### Target bulk modulus within crystals of space group Cmmm that contain aluminium

Which of 10 crystals of space group Cmmm that contain aluminium has a bulk modulus of 176.4 GPa, within 5.0 GPa? The bulk modulus is calculated with PBEsol in the unnamed code, one candidate at a time.

Known mean nearest-neighbour distance of the candidates, from earlier calculations, is listed below.

```
candidate    mean nearest-neighbour distance (Å)
TaNbAl6                                   2.7041
AlW7                                      2.7109
Al7Ir                                     2.7311
Al3CuRu2                                  2.5332
AlMo2B2                                   2.1233
Al14NiPt                                  2.7170
TiTa4Al18W                                2.6856
Al4Ni3Ag                                  2.5225
TaNbAl10Pt4                               2.6122
V5Al                                      2.4961
```

Guide for crystals of space group Cmmm that contain aluminium, from earlier results: a larger mean nearest-neighbour distance mostly comes with a lower bulk modulus. For TaNbAl10Pt4, the first candidate, the result is 149.3 GPa. That is too low, so a crystal with a smaller mean nearest-neighbour distance is next: Al4Ni3Ag, at 2.5225 Å. It gives 155.1 GPa. A linear estimate gives a mean nearest-neighbour distance of about 2.1931 Å. The closest remaining candidate is AlMo2B2, at 2.1233 Å, with 250.0 GPa. On a straight line through the last two points, the target lies near a mean nearest-neighbour distance of 2.4329 Å. V5Al (2.4961 Å) is nearest and yields 178.7 GPa. This is the crystal that was sought, and the search ends.